### Matching a target minimum direct gap within a set of crystals that contain bromine

Which of 10 crystals that contain bromine has a minimum direct gap of 1.4 eV, to within 0.2 eV? To answer this, the minimum direct gap is calculated candidate by candidate with r2SCAN+D4, using VASP. The structures used here were not relaxed in the present calculations but had previously been relaxed with PBEsol. To guide the search, we use the mean atomic mass, which is known for each candidate and is shown below.

\begin{tabular}{lrr}
\hline
candidate & structure & mean atomic mass (u) \\
\hline
K5BrCl4 & R-3m & 41.72 \\
CdBiBrO2 & P2\_1/m & 86.66 \\
InBr & Cmcm & 97.36 \\
NaBr & Cmcm & 51.45 \\
Cs2IBrO6 & Cm & 56.86 \\
CsAuBr3 & I4/mmm & 113.92 \\
BaBrF & P4/nmm & 78.74 \\
Li5BrCl4 & R-3m & 25.64 \\
Na5BrCl4 & R-3m & 33.67 \\
KLaBrN & R3m & 67.98 \\
\hline
\end{tabular}

Among crystals that contain bromine, a higher mean atomic mass has in earlier results mostly gone together with a smaller minimum direct gap. The search uses this to decide which candidate to try.

1. We begin with Cs2IBrO6, and the calculation gives 3.5 eV.
2. This is too high, so the next candidate should have a higher mean atomic mass. We choose CdBiBrO2, whose mean atomic mass is 86.66 u, and obtain 3.3 eV.
3. The result is above the target, so we continue with CsAuBr3, a candidate with a higher mean atomic mass (113.92 u), and obtain 0.4 eV.
4. From the last two results on a straight line, the target lies at about 104.52 u in mean atomic mass. The run on InBr (97.36 u) gives 1.3 eV.

The crystal therefore matches the target within the tolerance and is the one the search was looking for.